For Al4TeSeS2 (P3m1), the pressure giving a band gap of 0.7 eV within 0.1 eV is located with HSE06@PBE calculations in GPAW. The crystal structures were relaxed with r2SCAN+D3(BJ) before these calculations. Calculations can be carried out only at 0, 1.5, 3 and 6 GPa.

A first run is made at 1.5 GPa, giving 1.0 eV.

Since the result is too high and one run does not show the direction, 6 GPa is tried next. The result is 0.7 eV. This result lies within the tolerance of the target value, so no further runs were made.